Among 10 films that contain barium, which one reaches an ionisation energy of 7.082 eV, within 0.200 eV? Calculations with PBE in VASP go through them one at a time.

For every candidate, earlier calculations provide the band gap, listed below.

| candidate | crystal structure | film | band gap (eV) |
|---|---|---|---|
| BaCd2Sb2(11-20) | P-3m1 | 7.3 Å | 0.443 |
| BaZrS3(001) | Pnma | 10.6 Å | 1.014 |
| BaMg2Sb2(10-11) | P-3m1 | 14.9 Å | 0.788 |
| BaCdSbF(100) | P4/nmm | 7.0 Å | 0.463 |
| Ba2AgSb(110) | Heusler | 8.9 Å | 0.186 |
| BaGeF6(11-20) | R-3m | 11.2 Å | 5.519 |
| Ba2TiO4(001) | I4/mmm | 20.2 Å | 1.813 |
| BaPbSeS(11-20) | R3m | 9.0 Å | 1.956 |
| Ba3ZnP2S(110) | P4/mmm | 16.5 Å | 0.377 |
| Ba2CaMoO6(110) | Fm-3m | 6.0 Å | 2.508 |

Among films that contain barium, a larger band gap has mostly gone with a higher ionisation energy in earlier results. That is used here to pick candidates.

The search opens with BaPbSeS(11-20), and the result is 4.118 eV. Below target. Next is BaGeF6(11-20), chosen for its larger band gap (5.519 eV), and it gives 8.989 eV. That is too high, so a crystal with a smaller band gap is next: Ba2CaMoO6(110), whose band gap is 2.508 eV. It gives 4.728 eV. Result: no crystal found. The expected band gap is somewhere between 2.508 eV and 5.519 eV, going by the data so far and the rule used to pick candidates. No untried candidate lies in that interval. For reference, the closest value came from BaGeF6(11-20): 8.989 eV.